For Al2BN3 (P3m1), where does the mean nearest-neighbour distance hit 1.6971 Å, to within 0.0010 Å, as we vary the pressure? We find out with PBEsol in VASP. We're limited here, because the only settings available for a run are 0, 3, 6, 9 and 12 GPa.

We start at 0 GPa, which gives 1.7217 Å. What we have so far is too high. Physics helps here: pressure usually brings the atoms closer together. Following that, the next setting is 3 GPa, and it gives 1.7153 Å.

A straight line through the last two runs reaches the target at about 11.5 GPa. The nearest setting we can use is 12 GPa, and it gives 1.6977 Å. So we have hit the target of 1.6971 Å within the tolerance, and it took three runs in total.